## Selection from crystals of two elements for a given bulk modulus

Search among 13 crystals of two elements for a bulk modulus of 144.8 GPa within 10.0 GPa, calculating one candidate at a time with r2SCAN in VASP.

Earlier calculations give the volume per atom of each candidate:

```
candidate    structure  volume per atom (Å³)
MgO           P4_2/mnm                12.293
SiGe              Pmma                21.405
V2W        cubic Laves                14.098
PtW               Pmma                15.307
TiSi              Pnma                14.756
MnAu3       Cu3Au type                17.182
BeO          rock salt                 5.952
Cu2S             Pn-3m                19.734
TaPt              Pmma                16.235
Cu2O             Pn-3m                12.857
ScF3         ReO3 type                16.503
Ag2Te             Cmce                23.878
MoC            WC type                10.377
```

The choice is guided by earlier results for crystals of two elements: where the volume per atom is larger, the bulk modulus is mostly lower.

Beginning with V2W, the result is 248.5 GPa. The result is too high, so Cu2S follows, its volume per atom larger at 19.734 Å³. Result 72.2 GPa. The last two results, joined by a straight line, reach the target at a volume per atom of approximately 17.413 Å³. The next candidate is therefore MnAu3 (17.182 Å³), giving 138.3 GPa. That meets the target. The search ends with this crystal after three runs.